The aim was to identify, among 8 crystals of space group P3m1, a crystal whose minimum optical phonon frequency equals 84 cm⁻¹ to within 3 cm⁻¹. Calculations at the PBE level were run with VASP for one candidate at a time.

Values of bulk modulus from earlier calculations are collected below for all candidates.

```
candidate  bulk modulus (GPa)
MgMnO2                    116
Zn3Te2Se                   47
ScAlInN3                  197
ZnCo3Si5                  154
ScGaN2                    146
CuAgBr2                    33
Al3SbAs2                   60
Al2GaAsN2                 106
```

In earlier results for crystals of space group P3m1, candidates with a higher bulk modulus mostly showed a higher minimum optical phonon frequency as well. The search is directed accordingly. The search was started with Zn3Te2Se. Its minimum optical phonon frequency was found to be 42 cm⁻¹. Since the last result was too low, a candidate with a higher bulk modulus was taken. For Al2GaAsN2 (106 GPa), 83 cm⁻¹ was obtained. This crystal is therefore the one that was sought, and the search is ended.